Question: which of 12 gold-doped crystals reaches a change in volume per atom of 2.267 %, within 0.090 %? I compute candidates one by one using PBEsol in VASP.

For each candidate, the distance to the site's neighbours is already known from earlier calculations:

\begin{tabular}{lrrr}
\hline
candidate & crystal structure & defect & mean distance to neighbours (Å) \\
\hline
LiSb & P4/mmm & Au-doped, cell of 32 atoms & 3.069 \\
ZnSnSb2 & I-42d & Au-doped, cell of 32 atoms & 2.646 \\
LuNiSb & half-Heusler & Au-doped, cell of 24 atoms & 2.799 \\
ZnPt3 & Cu3Au type & Au-doped, cell of 32 atoms & 2.765 \\
HfNi2Si2 & I4/mmm & Au-doped, cell of 25 atoms & 2.400 \\
In2Ni & I4/mcm & Au-doped, cell of 24 atoms & 2.809 \\
NiF2 & P4\_2/mnm & Au-doped, cell of 24 atoms & 2.207 \\
Al3Rh & Cu3Au type & Au-doped, cell of 32 atoms & 2.780 \\
CaMg3 & Fm-3m & Au-doped, cell of 32 atoms & 2.997 \\
HfTiNi2O6 & R3 & Au-doped, cell of 40 atoms & 2.246 \\
Cu & fcc & Au-doped, cell of 27 atoms & 2.585 \\
PdTe & NiAs type & Au-doped, cell of 32 atoms & 2.847 \\
\hline
\end{tabular}

Guide for the choice: in earlier results for gold-doped crystals, crystals with a larger distance to the site's neighbours have mostly had a smaller change in volume per atom. The search begins with Au-doped Al3Rh, with a change in volume per atom of 1.502 %. Too low. I pick Au-doped ZnSnSb2, with a smaller distance to the site's neighbours of 2.646 Å, and get 0.233 %. The result of Au-doped ZnSnSb2 moved away from the target, against the rule of thumb, so the distance to the site's neighbours is not all that counts. Since the value falls short, I move to a smaller distance to the site's neighbours and choose Au-doped HfTiNi2O6 (2.246 Å). The result is 2.246 %. It matches the target of 2.267 %, and I stop after three runs.